At which pressure does the static permittivity of GaN (wurtzite) reach 10.1, within 0.1? This was determined with PBEsol calculations in VASP. Only the settings 0, 4, 8 and 16 GPa were accessible in the calculations.

At 0 GPa, the initial value is 10.4. The first run was made at one end of the available range, and its result was too high. Only settings on one side of it therefore remain, and the next run uses 8 GPa, which gives 9.8. Joining the last two runs by a straight line gives an estimate of about 4.0 GPa, and the closest setting that can be used, 4 GPa, gives 10.1. Since this is within the tolerance, no further runs are needed, and the search is complete after three runs.